# Finding the biaxial strain in the (001) plane that gives KF (rock salt) the volume per atom I want

Which biaxial strain in the (001) plane brings the volume per atom of KF (rock salt) to 18.9 Å³, within 0.1 Å³, can be answered with PBEsol calculations in GPAW 26.7.0, and that is what was done here. Runs are only possible at -1, 0, +1 and +2 %, so the answer has to come from one of those settings.

The search begins at 0 %, which gives 18.6 Å³. Because stretching a crystal usually gives it more volume, a result that is too low points toward +1 %. Running that setting gives 18.9 Å³. The result is within the tolerance, which ends the search after two runs.